The aim is to find, among 10 crystals that contain oxygen, a crystal whose band gap is 3.8 eV within 0.2 eV. Each candidate is calculated in turn with r2SCAN in VASP 6.6.1. Earlier calculations give the formation energy of each candidate, as listed below.

| candidate | formation energy (eV/atom) |
|---|---|
| Lu2Y3AlO9 (P31m) | -3.75 |
| LaZn3O4 (P-43m) | -1.92 |
| HgO (zinc blende) | -0.23 |
| GeSnO4 (P321) | -1.55 |
| LaYO3 (Pnma) | -3.83 |
| LaLuAl2O6 (R32) | -3.62 |
| Na2La2Zr3O10 (I4/mmm) | -3.37 |
| Mg2ZnO3 (P6_3mc) | -2.51 |
| SrGe2O5 (P-1) | -2.29 |
| LaGaO3 (cubic perovskite) | -2.97 |

Among crystals that contain oxygen, a higher formation energy mostly goes with a smaller band gap, according to earlier results. The choice of candidate follows this.

LaZn3O4 comes first. Its band gap is 0.0 eV.

Since the value is too low, LaYO3 follows, with its lower formation energy of -3.83 eV/atom. The result is 5.0 eV.

A straight line through the last two results puts the target at a formation energy of about -3.37 eV/atom. Of those left, Na2La2Zr3O10 comes nearest (-3.37 eV/atom), and it gives 3.9 eV.

Its result matches the target of 3.8 eV within the tolerance, and the search stops after three runs.